# Screening crystals that contain gallium by effective electron mass

The question is which of the 9 crystals that contain gallium reaches an effective electron mass of 0.10 mₑ within 0.01 mₑ. Each candidate gets its own calculation with PBE+D3 in GPAW. Earlier calculations provide the band gap of every candidate. The table shows them.

```json
[
  {"candidate": "Mg2Ga3InO8 (R-3m)", "band gap (eV)": 2.57},
  {"candidate": "GaInSeS (R3m)", "band gap (eV)": 0.71},
  {"candidate": "AlGaTe2 (P3m1)", "band gap (eV)": 0.61},
  {"candidate": "AlGa2In2As3P2 (Cm)", "band gap (eV)": 0.54},
  {"candidate": "AlGa2InAs4 (Pm)", "band gap (eV)": 0.40},
  {"candidate": "MgGa3InCdO8 (R3m)", "band gap (eV)": 1.85},
  {"candidate": "GaAlP2 (P3m1)", "band gap (eV)": 1.58},
  {"candidate": "Ga4Te3S (P3m1)", "band gap (eV)": 0.49},
  {"candidate": "AlGa2In2P5 (Cm)", "band gap (eV)": 1.31}
]
```

The candidates are crystals that contain gallium. In earlier results for such crystals, a larger band gap mostly went with a larger effective electron mass. This rule guides the search. The first candidate is MgGa3InCdO8. Its effective electron mass comes out at 0.22 mₑ. The value is too high. So the next pick is AlGa2In2P5, whose band gap is smaller, at 1.31 eV. It gives 0.10 mₑ. This crystal matches the target. The search ends after two runs.